The question is this. At what biaxial strain in the (001) plane does the mean nearest-neighbour distance of CsYHgSe3 (Cmcm) reach 2.875 Å, within 0.001 Å? We answer it with r2SCAN calculations in VASP. Only a fixed set of settings is allowed: -1, 0, +1 and +2 %.

A first calculation at 0 % gives 2.855 Å. So far the value is too low. Since stretching a crystal usually moves its atoms apart, the search moves to +2 %. The result is 2.875 Å. This meets the target of 2.875 Å. We stop here.